**Pressure required for a given band gap of KF (zinc blende)**

Calculations with PBE in the unnamed code were used to establish at which pressure the band gap of KF (zinc blende) comes to 5.69 eV, with a tolerance of 0.09 eV. Runs can be carried out at -1, 0, 1.8, 4.2, 9, 30, 45 and 60 GPa and at no other settings.

The first setting tested was 60 GPa, giving 6.78 eV. The first run was made at the extreme end of the available settings, and its result was too high. Only settings on one side therefore remain, and 45 GPa was taken next. It gave 6.62 eV. The step was too small. A run further along, at 30 GPa, resulted in 6.38 eV. Joining the last two results by a straight line puts the target at roughly -13.1 GPa. At -1 GPa, the nearest available setting, the result was 4.91 eV. From a straight line through the last two points, the target is expected at approximately 15.4 GPa, so the nearest available setting, 9 GPa, was used next, giving 5.75 eV. With this result inside the tolerance, the search was concluded after five runs.